Here the pressure is varied until the density of SnGeSiC (Pmm2) lies within 0.04 g/cm³ of 5.64 g/cm³. Every run uses PBE+D3 and the program CP2K. The settings at which a run can be made are 0, 4, 8 and 16 GPa, and none besides.

The opening run is made at 0 GPa, and it returns 5.22 g/cm³. It is known that pressure raises the density. With the present result too low, that points us towards 8 GPa, and the calculation there gives 5.64 g/cm³. This lies within the tolerance, so we are finished after two runs.